**Search among crystals that contain bromine for a specified maximum zone-centre phonon frequency without LO shift**

This search concerns 11 crystals that contain bromine, of which one with a maximum zone-centre phonon frequency without LO shift within 8.0 cm⁻¹ of 192.7 cm⁻¹ is to be found. Each candidate is evaluated separately in UPET with PET-MAD-S 1.6+D3(BJ).

For guidance, the mean atomic mass of every candidate, known in advance, is tabulated below.

| candidate | mean atomic mass (u) |
|---|---|
| Zn2PBr (R3m) | 60.4 |
| Cs2Sn2Br3Cl3 (Pmm2) | 84.9 |
| Cs2Cd2Br3Cl3 (Pmm2) | 83.7 |
| BiSbBr6 (C2) | 101.3 |
| Bi2IBr (Cm) | 156.2 |
| Cs2Ba2Br3Cl3 (Pmm2) | 88.7 |
| CuAuIBr (P3m1) | 116.8 |
| Li5Br2Cl3 (R-3m) | 30.1 |
| SrPbAsBr (Pmm2) | 112.4 |
| GaCuBr2Cl2 (Cm) | 60.7 |
| CdHgBr4 (P-4m2) | 105.4 |

In earlier results for crystals that contain bromine, the mean atomic mass and the maximum zone-centre phonon frequency without LO shift mostly move in opposite directions: a higher mean atomic mass goes with a lower maximum zone-centre phonon frequency without LO shift. This trend is used in selecting the next candidate.

Starting with CuAuIBr, a value of 174.4 cm⁻¹ was obtained. As the last result is too low, SrPbAsBr, with a lower mean atomic mass (112.4 u), was calculated next and gave 182.9 cm⁻¹. To bring the value up, the next pick had a lower mean atomic mass. It was CdHgBr4, whose mean atomic mass was 105.4 u, and the result was 190.7 cm⁻¹. The value falls within the tolerance, so the search was stopped at this crystal.